Target for this search: a mean nearest-neighbour distance of 2.59 Å, within 0.01 Å, among 10 crystals of space group I4/mmm that contain fluorine. Candidates are calculated in turn with r2SCAN in VASP. The table gives the known mean atomic mass of every candidate.

```
candidate	mean atomic mass (u)
Cd4CF4	60
Ag5Br4F	88
Sr2Ti2As2OF2	53
K2MgF4	25
K2AgF4	37
Sr2Ti2P2OF2	43
Ba2NiF6	50
Na3ScBr4F2	47
Sr2Ti2Sb2OF2	63
HfF2	72
```

Guiding the choice is a rule from earlier results for crystals of space group I4/mmm that contain fluorine: a higher mean atomic mass mostly comes with a larger mean nearest-neighbour distance. For the first candidate, K2AgF4, the mean nearest-neighbour distance comes out at 2.28 Å. Too low. Next is Ag5Br4F, whose mean atomic mass of 88 u is higher, with a result of 2.59 Å. That matches 2.59 Å closely enough, so the search stops after two runs.